### Matching a target effective hole mass within a set of crystals that contain indium

We calculate the effective hole mass of 13 crystals that contain indium one by one with PBEsol+D3(BJ) in GPAW 26.7.0 until one reaches 0.78 mₑ within 0.07 mₑ. Before these calculations, the crystal structures are relaxed with PBEsol.

The following table shows the minimum direct gap of each candidate, taken from earlier calculations.

| candidate | minimum direct gap (eV) |
|---|---|
| In2Ge2O7 (Fd-3m) | 1.41 |
| Al2InAs2P (P3m1) | 0.91 |
| Al2InP3 (P3m1) | 1.84 |
| AlGaIn2O6 (P-6m2) | 2.14 |
| AlGa2InS6 (R3) | 1.22 |
| Al2InAs3 (P3m1) | 0.80 |
| Ga5InAs3P3 (Cm) | 0.69 |
| AlGaIn2S6 (R3) | 1.05 |
| Al2InSb3 (P3m1) | 0.66 |
| Al2In2BAs5 (Cm) | 0.35 |
| AlGaIn2S6 (P-6m2) | 0.38 |
| LiInS2 (P3m1) | 0.53 |
| Ga2InAsP2 (Imm2) | 0.72 |

Earlier results establish a rule that holds for crystals that contain indium: the minimum direct gap and the effective hole mass mostly rise together. This rule steers the search. The search starts at In2Ge2O7, whose effective hole mass is 1.76 mₑ. We continue with LiInS2, whose minimum direct gap is smaller at 0.53 eV, because the last result is too high. This yields 0.78 mₑ. This crystal is the one the search looks for, so it ends here.